**Screening crystals that contain strontium for a chosen value of the formation energy**

Among 8 crystals that contain strontium, the aim is to find one with a formation energy of -1.285 eV/atom, within 0.080 eV/atom, calculating one candidate at a time with PBE in the unnamed code. Listed in the following table is the mean nearest-neighbour distance of each candidate, as obtained in earlier calculations.

| candidate | structure | mean nearest-neighbour distance (Å) |
|---|---|---|
| SrZrAg2S4 | Cmm2 | 2.58 |
| Ba2SrTi3O9 | Cmmm | 2.15 |
| SrVS3 | P6_3/mmc | 2.55 |
| Ba2SrTi3O9 | P4/mmm | 2.15 |
| SrTi2PbO6 | Imm2 | 2.01 |
| Ba2SrCa15 | C2/m | 3.94 |
| Ba2SrTi3O9 | P4mm | 2.08 |
| SrZr2PbO6 | I-42m | 2.22 |

Among crystals that contain strontium, a larger mean nearest-neighbour distance has mostly gone with a higher formation energy in earlier results, and the choice of candidates follows this. For Ba2SrCa15, the first candidate, the formation energy comes out as 0.020 eV/atom. Since the value is too high, a crystal with a smaller mean nearest-neighbour distance is chosen next. This is SrZrAg2S4, with 2.58 Å, and it gives -1.116 eV/atom. Drawing a straight line through the last two results places the target near a mean nearest-neighbour distance of 2.38 Å. The closest remaining candidate is SrZr2PbO6, with 2.22 Å, which yields -2.868 eV/atom. The last two results, joined by a straight line, point to a mean nearest-neighbour distance of about 2.55 Å. With 2.55 Å, SrVS3 comes closest of the remaining candidates. Its result is -1.286 eV/atom. Here the tolerance is met, and this crystal is the one that was looked for.